The target is an in-plane stress of -8.088 GPa ± 0.700 GPa for Ti2CS (P6_3/mmc). The biaxial strain in the (0001) plane is varied and each setting is evaluated with PW91 in VASP 6.6.1. Calculations are available only at the following settings: -2, -1, +1 and +2 %.

At +1 %, the initial calculation yields 3.587 GPa.

It is known that more stretching needs more tensile stress. As the value so far is too high, the search moves to -2 %, which gives -7.891 GPa. The target of -8.088 GPa is thus reached within tolerance after two runs.